The aim is a strain normal to the plane of 0.674 % (tolerance 0.060 %) for MoSe2 (P6_3/mmc), to be reached by adjusting the biaxial strain in the (0001) plane. All runs are carried out with GPAW at the PBE+D3(BJ) level. Calculations are available only at the settings -1.5, -0.75, +0.75 and +1.5 %.

A first calculation is made at +0.75 %, with the result −0.310 %. A value that is too low has been obtained up to this point. Given that a crystal that is stretched in a plane usually gets thinner across it, the next run is made at −1.5 %. The result is 0.635 %. The result agrees with the target, 0.674 %, to within the tolerance. The search is therefore stopped.